Which of the crystals of space group P-1 has the wanted volume per atom

We search among 14 crystals of space group P-1 for one with a volume per atom of 14.061 Å³ within 0.600 Å³, computing one candidate after the other with PBE in VASP. The candidates and their known mean atomic masses:

| candidate | mean atomic mass (u) |
|---|---|
| Na4TaSb3O12 | 41.51 |
| Li3GaMo2As2O14 | 29.83 |
| Y2TaNbO8 | 48.30 |
| Li3AlMo2As2O14 | 27.89 |
| Mn2Al6Mo3 | 50.87 |
| Li3InMo2As2O14 | 31.88 |
| Pb5TeS4 | 129.18 |
| SrAs2H4O8 | 24.63 |
| KInBP2HO9 | 24.78 |
| Li2CuW2O8 | 44.08 |
| CoCuP4 | 41.06 |
| Al6Co2Mo3 | 51.60 |
| Pb5SeS4 | 124.32 |
| Na4SnO4 | 30.52 |

Earlier results for crystals of space group P-1 show that those with a higher mean atomic mass mostly have a larger volume per atom. We use this to guide the choice.

Li3InMo2As2O14 comes first. Its volume per atom is 12.499 Å³. Since the value is too low, we choose CoCuP4, with a higher mean atomic mass of 41.06 u, and obtain 14.659 Å³. The result satisfies the target 14.061 Å³, so the search ends here. It takes two runs.